Among 9 crystals that contain oxygen, which one has an effective electron mass of 0.23 mₑ, within 0.01 mₑ? PBE+D3 calculations in CP2K are run for one candidate at a time. Geometries were not relaxed here. They were taken from a relaxation with PBE.

Band gap for each candidate, from earlier calculations:

| candidate | structure | band gap (eV) |
|---|---|---|
| LiZnP2HO7 | P-1 | 4.508 |
| AlGa3O6 | Cm | 2.435 |
| BaMgC2O6 | R-3m | 4.105 |
| SnO2 | P6_222 | 1.837 |
| AlInO3 | Cc | 2.180 |
| ZnSnO3 | R32 | 0.971 |
| In2Ge2O7 | C2/m | 1.673 |
| Rb6AlGaO6 | Cm | 2.417 |
| GeO2 | P6_222 | 2.994 |

Trend for crystals that contain oxygen: larger band gap, mostly larger effective electron mass. Used to guide the search.

Starting with LiZnP2HO7 gives an effective electron mass of 0.52 mₑ. Above the target. A smaller band gap is needed, so GeO2 comes next, with 2.994 eV. Its result is 0.38 mₑ. By a straight line through the two latest results, the target lies near a band gap of 1.372 eV. In2Ge2O7 is closest among the rest, at 1.673 eV, and gives 0.22 mₑ. This crystal meets the target. Done.